Tuning the density of ZnGeO3 (R-3) by strain along [1-100] under uniaxial stress

This search varies the strain along [1-100] under uniaxial stress for ZnGeO3 (R-3). The target is a density of 5.995 g/cm³, give or take 0.004 g/cm³. The calculations use PET-OMat-S in UPET 0.3.1. The runs are limited to -2, -1, 0, +1 and +2 %.

A run at 0 % comes first. It gives 5.974 g/cm³. So far the result is too low. Since stretching a crystal usually lowers its density, the next run uses -1 %. The result is 5.994 g/cm³. This is close enough to the target of 5.995 g/cm³. The search is complete.